### Which volume per atom gives LaSb (rock salt) the wanted pressure

Finding the volume per atom at which the pressure of LaSb (rock salt) is 3.1 GPa, within 0.8 GPa, took several LDA calculations in the unnamed plane-wave code, which I describe below. Runs are possible only at 27.336, 31.436, 32.348, 32.461, 33.259, 33.487, 34.512, 35.992 and 36.562 Å³, so that is the set of settings to choose from.

My starting point was 36.562 Å³, and the result there was -5.3 GPa. The value so far was too low, and since a smaller volume means a higher pressure, the next setting had to lie on the side that corrects this. I chose 33.259 Å³, which gave -0.9 GPa. Drawing a straight line through the last two results puts the target at roughly 30.26 Å³. The closest setting I could use was 31.436 Å³, and there the result was 2.8 GPa. Since this lies within the tolerance, the search was complete after three runs.